# On the pressure required for a given volume per atom of SnGeSiC (Pmm2)

For SnGeSiC (Pmm2), the pressure is sought at which the volume per atom equals 17.20 Å³ within a tolerance of 0.10 Å³. The calculations are done with PBEsol in VASP. Runs are possible at 0, 4, 8, 12 and 16 GPa, and at no intermediate or other setting.

The first run, at 8 GPa, gives 16.58 Å³. The current value is too low. It is known that pressure lowers the volume per atom, so the search continues with 4 GPa, which yields 17.14 Å³. This result is acceptable within the tolerance, which ends the search.